This section determines the strain along [001] under uniaxial stress that brings the mean nearest-neighbour distance of GaCuS2 (P4/mmm) to 2.412 Å, to within 0.003 Å, using PBE+D3(BJ) as implemented in GPAW. Calculations are available only at the settings -2.4, -1.6, -0.8 and 0 %.

The first run, at 0 %, gives 2.469 Å. The value so far is too high. Since stretching a crystal usually moves its atoms apart, the next run used -0.8 %, which gave 2.450 Å. A linear estimate from the last two results places the target near -2.40 %. The closest setting that can be used is -2.4 %, and it yields 2.410 Å. That result is within the tolerance, and the search is complete after three runs.